# Adjustment of biaxial strain in its plane to reach a set mean nearest-neighbour distance for Sb2Te2Se (single layer)

The aim was to find the biaxial strain in its plane at which the mean nearest-neighbour distance of Sb2Te2Se (single layer) reached 2.9245 Å, within 0.0030 Å. This was determined by calculations with PBEsol in VASP. Only the settings -3, -1.5, 0, +1.5 and +3 % were open to calculation.

The first run, at 0 %, gave 2.9360 Å. The result up to this point was too high. Because stretching a crystal usually moves its atoms apart, the setting was changed to −3 %. This gave 2.9100 Å.

The straight line through the two most recent results crossed the target near −1.3 %. At −1.5 %, the nearest available setting, the result was 2.9226 Å. This was within the tolerance, and the search ended.